### A screen of crystals that contain gallium by band gap

The question here is which of 11 crystals that contain gallium reaches a band gap of 1.054 eV, within 0.080 eV. Candidates are calculated one after the other with PBEsol+D3(BJ), using GPAW 26.7.0. All crystal structures in this set come from an earlier relaxation with PBE+D3(BJ).

The search uses the mean atomic mass of each candidate, already known and given in this table.

```
candidate   structure  mean atomic mass (u)
Ga4Te2SeS        P3m1                 80.64
AlGa5N6         P-6m2                 38.30
AlGa2B3N6        Amm2                 23.57
Ga4Se3S            Pm                 68.48
Ga3InS4          P3m1                 56.53
GaBiTeSe2         R3m                112.85
Ga2Au2Se3S       P3m1                100.29
GaTlTeSe         P3m1                120.17
GaN          wurtzite                 41.87
Al2GaBN4        P-6m2                 23.82
Ga2SeS          P-3m1                 62.62
```

Within crystals that contain gallium, previous results show an opposite trend between the two properties: as the mean atomic mass increases, the band gap mostly decreases. The next candidate is chosen with this in mind.

Ga4Te2SeS is calculated first, with a result of 0.255 eV.

To bring the result up, the search picks a crystal with a lower mean atomic mass: GaN (41.87 u). It gives 1.909 eV.

A linear estimate from the last two results places the target near a mean atomic mass of 61.91 u. The closest remaining candidate is Ga2SeS, at 62.62 u. It gives 1.096 eV.

This is the crystal that was looked for, found after three runs.